This section determines, by Tersoff calculations in LAMMPS 22 Jul 2025, the biaxial strain in the (0001) plane that brings the density of SiC (P3m1) to 3.043 g/cm³ with a tolerance of 0.010 g/cm³. Calculations can be run only at the following settings: -1.5, 0, +1.5 and +3 %.

A first calculation at 0 % returns 3.215 g/cm³. The value so far is too high. Since stretching a crystal usually lowers its density, the next setting lies on the side this indicates, and +3 % gives 3.049 g/cm³. The result is within tolerance, which concludes the search.